### Biaxial strain in the (100) plane as a control on the mean nearest-neighbour distance of LaVO4 (I4_1/amd)

I sought the biaxial strain in the (100) plane at which the mean nearest-neighbour distance of LaVO4 (I4_1/amd) comes to 1.8675 Å with a tolerance of 0.0002 Å, running PET-OMat-S calculations in UPET at several settings. The available data are limited to the settings -1, 0, +1 and +2 %.

The run at +1 %, with which I began, gives 1.8682 Å. It is known that stretching a crystal usually moves its atoms apart. With the current value too high, this points me towards -1 %, where the result is 1.8586 Å.

Since the target is bracketed by the runs at -1 % and +1 %, the next run was at 0 %, between the two. The result is 1.8676 Å. With this result inside the tolerance, no further runs are needed. The search took three runs.